To find the biaxial strain in the (010) plane at which VCu3Se2S2 (Cmm2) has a minimum direct gap of 1.17 eV (within 0.01 eV), I ran a series of PBE calculations in VASP. The available settings are limited to -2.4, -1.2, 0, +1.2 and +2.4 %, so the answer has to be taken from among these.

At 0 %, the calculation gives 1.22 eV.

Too high, but with only one run the direction is unknown. A run at +2.4 % gave 1.10 eV.

A straight line through the last two runs reaches the target at about +1.0 %. The nearest available setting is +1.2 %, which gave 1.17 eV.

The result is within the tolerance, which ends the search after three runs.